I had 9 crystals of space group Pnma and wanted one with a band gap of 0.90 eV, give or take 0.10 eV. Using PBEsol+D3(BJ) in GPAW, I calculated the band gap for one candidate after another. Before these calculations, I had relaxed the crystal structures with PBE.

Each candidate's mean atomic mass was available before the search:

| candidate | mean atomic mass (u) |
|---|---|
| KNaTe | 63.2 |
| Bi2Se3 | 131.0 |
| SrI2 | 113.8 |
| BaCO3 | 39.5 |
| BiSeCl | 107.8 |
| CaCO3 | 20.0 |
| BiSbSe3 | 113.5 |
| Bi2Te3 | 160.2 |
| CsI3 | 128.4 |

Earlier results offer a useful hint for crystals of space group Pnma. Those with a higher mean atomic mass mostly have a smaller band gap, so I chose with that in mind. First up is BaCO3, with a band gap of 4.22 eV. That is too high, so next comes a crystal with a higher mean atomic mass: CsI3, with 128.4 u. It gives 1.84 eV. Since the value is too high, I chose Bi2Te3, with a mean atomic mass of 160.2 u, which is higher. The result is 0.53 eV. That is too low, so next comes a crystal with a lower mean atomic mass: Bi2Se3, with 131.0 u. It gives 0.86 eV. So this is the crystal the search was meant to find.